The task is to find the biaxial strain in the (0001) plane that brings the mean nearest-neighbour distance of HfAl2 (P6_3/mmc) to 2.781 Å, within 0.001 Å, using MACE-MPA-0 in MACE. Our options for the calculation are 0, +1, +2 and +3 %. Any answer has to be one of these.

Our first run is at 0 %, and it returns 2.754 Å. Here is the reasoning. The value is too low, and stretching a crystal usually moves its atoms apart. Following that, we pick +2 % and get 2.776 Å. The last step helped, but only partly, so we push on to +3 % and get 2.781 Å. That is within the tolerance, so we stop.